Task: find the thickness of a film with (100) faces at which the surface energy of SiO2 (rutile) reaches 3.045 J/m², within 0.002 J/m². We answer this with BKS calculations in LAMMPS. Only the settings 4.2, 6.3, 8.4 and 10.5 Å can be used for the runs.

First we calculate at 8.4 Å. This gives 3.041 J/m². The result is below the target. To find the direction, we run at 10.5 Å. This gives 3.045 J/m². That meets the target of 3.045 J/m². No more runs are needed.